Volume per atom of In3Au2Pd (R3m) as a function of biaxial strain in the (0001) plane

At which biaxial strain in the (0001) plane does the volume per atom of In3Au2Pd (R3m) reach 22.298 Å³, within 0.009 Å³? PET-MAD-S 1.6 calculations in UPET are used to find out. No settings other than 0, +0.5, +1 and +1.5 % can be run.

At 0 %, the first calculation yields 22.182 Å³. Because stretching a crystal usually gives it more volume, a value that is too low points to +0.5 % as the next setting. That run gives 22.236 Å³. The last two runs, joined by a straight line, point to about +1.07 %. At +1 %, the nearest setting available, the result is 22.299 Å³. With the result this close to 22.298 Å³, within the tolerance, no further runs are needed. The search took three runs.